The question is at which biaxial strain in its plane the band gap of Ge2NCl (single layer) reaches 1.12 eV, within 0.01 eV. Calculations with HSE06@PBE in GPAW answer it. Geometries were taken from a PBE relaxation done beforehand. Runs are available only at -1, 0, +1 and +2 %.

The search starts at 0 %. The result is 1.17 eV. This lies above the target. A single run cannot show the trend, so the next run is at +2 %. The result is 1.28 eV. From a straight line through the last two runs, the target lies at about -0.9 %. At -1 %, the nearest setting, the result is 1.12 eV. No further runs are needed. The tolerance is met.